# Selecting a crystal by density from a set of crystals of two elements

We want to find, among 10 crystals of two elements, a crystal with a density of 9.179 g/cm³, allowing 0.200 g/cm³ either way. The density is calculated one candidate after another with PBE+D3(BJ) in VASP.

The table below gives the mean atomic mass of each candidate, which is known in advance.

| candidate | structure | mean atomic mass (u) |
|---|---|---|
| SiO2 | Fd-3m | 20.03 |
| SnSe2 | P6_3/mmc | 92.22 |
| Rb2As | P4/mmm | 81.95 |
| CuAu | P4/mmm | 130.26 |
| Ni2Si | P6_3/mmc | 48.49 |
| La3Te4 | I-43d | 132.45 |
| Nb3Sn | Pm-3n | 99.36 |
| SnSe | P2_1/m | 98.84 |
| EuS | rock salt | 92.01 |
| MoS2 | Cm | 53.36 |

The search is guided by a trend seen in earlier results for crystals of two elements. In these, the ones with a higher mean atomic mass mostly have a higher density as well.

Beginning with Ni2Si, we find 7.582 g/cm³.

Since the result is too low, we choose MoS2, whose mean atomic mass of 53.36 u is higher. The calculation gives 4.654 g/cm³.

With MoS2 the value moved the wrong way, which shows that the mean atomic mass is not the only thing that matters. We carry on. Since the result is too low, we choose Nb3Sn, whose mean atomic mass of 99.36 u is higher. The calculation gives 9.100 g/cm³.

The result meets the condition, so this is the crystal sought, found after three runs.